Search among crystals of space group P3m1 for a specified density

To find which of 12 crystals of space group P3m1 has a density of 7.54 g/cm³ within 0.10 g/cm³, calculations with PET-MAD-S 1.6 in UPET 0.3.1 were carried out candidate by candidate.

For all candidates, the mean atomic mass is known in advance, as listed below.

```
candidate,mean atomic mass (u)
Sr4Al3InSn4,85.1
Li3LaSbP,52.1
GeSn2Te2Se,107.4
Pb2SbCl,142.9
Mg3Zn3SeS5,42.4
MgZn5Cd2Te8,99.8
Hg3SeS2,124.1
Ge5Pb3,123.1
Nb4As3C,76.1
SrGaSiH,46.6
Cd3HgTe2S2,107.1
Ga2SbP,73.0
```

Among crystals of space group P3m1, a higher mean atomic mass has been found in earlier results to go mostly with a higher density, and the choice of candidates was guided accordingly.

The first candidate is SrGaSiH, whose density was calculated as 4.14 g/cm³. Too low a result led to the choice of a crystal with a higher mean atomic mass, namely Hg3SeS2 (124.1 u), which yielded 7.55 g/cm³. Since the result corresponds to the target of 7.54 g/cm³, this crystal was taken as the one sought.